Among 15 crystals that contain vanadium, which one has an elastic constant C33 of 194.91 GPa to within 10.00 GPa? I find out by calculating candidates one by one with PET-MAD-S 1.6, in UPET. For each candidate, the table gives its formation energy from earlier calculations.

```
candidate	structure	formation energy (eV/atom)
Ti2VC2N	I4mm	-1.21
V3ZnCu3Pd	P4mm	-0.04
ZrVRu	P-62m	-0.17
ZrV3C4	R-3m	-0.64
V6AlSiC4	P-6m2	-0.63
Hf2Nb2VC5	R3m	-0.83
V6CN2	P312	-0.95
VAlN	P4/nmm	-0.70
ZrHfVN3	P3m1	-1.68
V2Ga	I4/mmm	-0.23
VMoC	I-4m2	-0.28
VWCN	P3m1	-0.44
Ba2VSbN4	P4mm	-0.67
NbVN2	P3m1	-1.00
Zr4VC5	R-3m	-0.91
```

The choice is guided by a trend seen earlier for crystals that contain vanadium. Where the formation energy is higher, the elastic constant C33 is mostly lower. The first candidate is V6AlSiC4, and its elastic constant C33 comes out as 372.81 GPa. Too high. I therefore pick V3ZnCu3Pd, whose formation energy is higher at −0.04 eV/atom, and obtain 189.51 GPa. With this result the crystal matches the target, and I stop.